The question is at which share of O replaced by S the formation energy of RbHf2AlO6 (P4/mmm) comes to −2.864 eV/atom, within 0.090 eV/atom. It was answered by calculations with PBE using VASP. Results can be obtained at 0, 16.7, 66.7, 83.3 and 100 %, and at no other settings.

The search was begun at 83.3 %, where −1.507 eV/atom was obtained.

The result exceeds the target. Since one run cannot indicate the direction, a further run was made at 100 %, which yielded −1.180 eV/atom.

A linear estimate from the last two runs places the target near 14 %. The run was made at 16.7 %, the closest setting available, and gave −2.485 eV/atom.

The last step went in the right direction but not far enough, so the next run was made further on, at 0 %. It gave −2.911 eV/atom.

The target of −2.864 eV/atom was thus met within the tolerance, and no further runs were made.

Interpolation between the runs places exactly −2.864 eV/atom at about 1.8 %.